# Screening films that contain nitrogen by ionisation energy

The search is for a crystal among 12 films that contain nitrogen whose ionisation energy is 6.5 eV, within 0.1 eV. Candidates are calculated one at a time with HSE06@PBE in GPAW 26.7.0. The geometries come from an earlier relaxation with PBE.

From earlier calculations, the band gaps of the candidates are as follows.

| candidate | crystal structure | film | band gap (eV) |
|---|---|---|---|
| InAlN2(100) | Pna2_1 | 8.6 Å | 2.0 |
| GaBPN(11-20) | R3m | 9.6 Å | 1.8 |
| LiNO2(010) | Imm2 | 12.9 Å | 3.8 |
| Ca2NF(11-20) | R-3m | 5.3 Å | 1.2 |
| Al4N3F3(100) | C2 | 4.1 Å | 1.6 |
| AlGa2In3N6(10-10) | P31m | 10.1 Å | 1.7 |
| AlIn5N6(10-10) | P31m | 15.8 Å | 1.2 |
| GaAlN2(11-20) | P3m1 | 7.9 Å | 3.3 |
| GeSnN2(010) | Ima2 | 7.8 Å | 1.9 |
| MgGeN2(100) | Pna2_1 | 5.6 Å | 2.6 |
| Lu2Si3N4O3(100) | P-42_1m | 11.4 Å | 2.7 |
| AlN(11-20) | wurtzite | 7.8 Å | 3.9 |

For films that contain nitrogen, previous results indicate that the ionisation energy is mostly higher where the band gap is larger. The search uses this to select candidates.

First, AlGa2In3N6(10-10) is calculated. Its ionisation energy comes out as 6.1 eV.

The result is too low. The next candidate therefore has a larger band gap: InAlN2(100), at 2.0 eV, which gives 6.1 eV.

The value falls short of the target, so the search moves to a larger band gap, taking MgGeN2(100) (2.6 eV). Its result is 5.8 eV.

The result for MgGeN2(100) moved away from the target, against the rule of thumb, so the band gap is not all that counts. The search goes on. Since the value is too low, GaAlN2(11-20) is chosen next for its larger band gap of 3.3 eV. It yields 6.6 eV.

This crystal is therefore the one sought, and the search ends.